Sought here is a crystal among 13 crystals that contain hafnium with a density of 6.610 g/cm³, within 0.300 g/cm³. Values come from PBE in CP2K 2026.2, one candidate at a time.

Each candidate's mean atomic mass is known in advance and listed below.

| candidate | mean atomic mass (u) |
|---|---|
| Hf2V2CN3 (C2/m) | 64 |
| HfSi2N4 (I-42d) | 42 |
| HfMo2SnS8 (C2/m) | 62 |
| HfSnO4 (P2_1/m) | 60 |
| HfRhSb (half-Heusler) | 134 |
| HfTi2PbO6 (P4/mmm) | 58 |
| Hf5B4C (R-3m) | 95 |
| ZrHfS4 (I-4m2) | 66 |
| Zr2HfPb3O9 (Cmmm) | 75 |
| HfTi2TaN4 (I-4m2) | 64 |
| NaLaHf2O6 (Fm-3m) | 61 |
| HfTaSi (Pnma) | 129 |
| HfPt2Si (P2_1/m) | 149 |

Guiding the choice is a trend from earlier results for crystals that contain hafnium: those with a higher mean atomic mass mostly have a higher density. Starting with HfTi2PbO6 gives 8.114 g/cm³. That is too high, so a crystal with a lower mean atomic mass is next: HfSi2N4, whose mean atomic mass is 42 u. It gives 6.547 g/cm³. This crystal is the one sought, matching 6.610 g/cm³. The search ends after two runs.